We search 12 crystals that contain niobium for one with a density of 4.6 g/cm³, give or take 0.3 g/cm³, running TM in VASP 6.6.1 for one candidate at a time.

For guidance we list the known mean atomic mass of each candidate:

<table>
<tr><th>candidate</th><th>structure</th><th>mean atomic mass (u)</th></tr>
<tr><td>LaNbSe4</td><td>I4_1/a</td><td>91.28</td></tr>
<tr><td>HfNbN2</td><td>Pmm2</td><td>74.85</td></tr>
<tr><td>KNbO3</td><td>P4mm</td><td>36.00</td></tr>
<tr><td>LuNbS4</td><td>I4_1/a</td><td>66.02</td></tr>
<tr><td>NbCo2Pt</td><td>Heusler</td><td>101.46</td></tr>
<tr><td>HfTa2NbN4</td><td>Pmm2</td><td>86.17</td></tr>
<tr><td>KNbO3</td><td>R3m</td><td>36.00</td></tr>
<tr><td>NbCuN2</td><td>R-3m</td><td>46.12</td></tr>
<tr><td>LaNbO4</td><td>I4_1/a</td><td>49.30</td></tr>
<tr><td>NbInO4</td><td>P2/c</td><td>45.29</td></tr>
<tr><td>Nb2W</td><td>I4/mmm</td><td>123.22</td></tr>
<tr><td>NbPtMo2</td><td>P4/mmm</td><td>119.97</td></tr>
</table>

The choice follows a trend from earlier results: in crystals that contain niobium, the mean atomic mass and density mostly rise together, so a higher mean atomic mass points to a higher density.

NbInO4 goes first, with a density of 6.2 g/cm³.

Above target, so a lower mean atomic mass is next: KNbO3 (P4mm) (36.00 u) gives 4.6 g/cm³.

This is the crystal we want, and the search ends.